Finding the strain along [0001] under uniaxial stress that gives Zn2Cd2SeS3 (P3m1) a chosen band gap

This section finds the strain along [0001] under uniaxial stress at which the band gap of Zn2Cd2SeS3 (P3m1) comes to 0.959 eV, within 0.004 eV, using calculations with PBEsol in PySCF 2.15.1. Calculations are available only at 0, +0.5, +1 and +1.5 %.

Starting at +1 %, the result is 0.986 eV. The result lies above the target. Since one run cannot show the direction, a second one is made at +0.5 %. It yields 1.014 eV. The last two runs, joined by a straight line, point to about +1.48 %. The nearest setting on offer is +1.5 %. It gives 0.957 eV. The target is reached within the tolerance, and the search finishes here.